## Finding the biaxial strain in the (111) plane that gives W (bcc) a chosen c-axis Drude plasma energy

Here we search for one setting. What biaxial strain in the (111) plane brings the c-axis Drude plasma energy of W (bcc) to 7.985 eV? We accept any result within 0.020 eV. The runs use Elk with PBE. The crystal structures were relaxed beforehand, with PBEsol. The answer must come from the settings we can actually run. Those are -2, -1, +1 and +2 %, and only those.

We start at +2 %. The result is 7.664 eV. We started at the extreme setting. The value was too low. So we can only move in one direction, and −1 % comes next. It gives 7.901 eV. A linear estimate from the last two runs puts the target near −2.1 %. We take the closest setting we have, −2 %. The result is 7.995 eV. That is within the tolerance, so the search ends.